For Al2GaInP4 (P-4m2), the aim is a gap between filled and empty levels of 0.948 eV within 0.040 eV. The share of P replaced by Bi is varied, and each setting is calculated with PBE in ABINIT 10.8.3. We were able to run the calculations at 0, 6.25, 12.5 and 25 %, and at no other settings.

A first calculation at 0 % gives a value of 1.599 eV. Since the value from the first run is too high and that run already used the end of the range, every remaining candidate lies on one side. The next candidate, 12.5 %, gives 0.944 eV. This lies within the tolerance, which completes the search. For reference, interpolation between the runs gives about 12.42 % as the setting for exactly 0.948 eV.